### Finding the biaxial strain in the (0001) plane at which Cs4Au6S5 (P31m) reaches a target density

The density of Cs4Au6S5 (P31m) depends on the biaxial strain in the (0001) plane. Runs with PBEsol in GPAW are used to find where it comes to 6.264 g/cm³, within 0.010 g/cm³. Runs can only be done at 0, +1.5, +3 and +4.5 %. Nothing in between is available.

The search begins at 0 %, with a result of 6.399 g/cm³. So far the result is too high. It is known that stretching a crystal usually lowers its density. This points to +3 % as the next setting, and it gives 6.261 g/cm³. The target of 6.264 g/cm³ is met within the tolerance, and the search finishes after two runs.